The question is which of 11 films that contain aluminium has an electron affinity of 4.279 eV, within 0.040 eV. The electron affinity is calculated for one candidate at a time, with PBE in GPAW. Before these calculations, the structures were relaxed with another method. That method was PBEsol.

Earlier calculations give the band gap of each candidate. The table lists them.

| candidate | crystal structure | film | band gap (eV) |
|---|---|---|---|
| AlInP2(11-20) | P3m1 | 4.0 Å | 2.1 |
| AlHO2(001) | Pa-3 | 7.1 Å | 4.1 |
| GaAlAs2(010) | Cm | 8.0 Å | 1.1 |
| ScAlTeC(11-20) | R3m | 15.2 Å | 0.5 |
| Al2PN(11-20) | R3m | 6.9 Å | 1.4 |
| SrAlGeH(11-20) | P3m1 | 4.2 Å | 0.5 |
| AlGa5P6(010) | Cm | 5.8 Å | 0.4 |
| TaAlO4(010) | Pbcn | 16.9 Å | 3.1 |
| AlIn4Sb5(100) | Imm2 | 9.1 Å | 0.8 |
| Al2BiAs(11-20) | P3m1 | 6.4 Å | 0.3 |
| AlAs(110) | zinc blende | 18.1 Å | 0.9 |

Earlier results for films that contain aluminium show a pattern. Those with a larger band gap mostly have a smaller electron affinity. This guides our choice among them. First, Al2PN(11-20) is calculated. Its electron affinity is 3.877 eV. This is below the target. A smaller band gap should help. ScAlTeC(11-20) has a band gap of 0.5 eV, and its result is 4.018 eV. This result is too low. A crystal with a smaller band gap is tried next. That is Al2BiAs(11-20), with a band gap of 0.3 eV. It gives 4.263 eV. The result lies within the tolerance. So this is the crystal sought.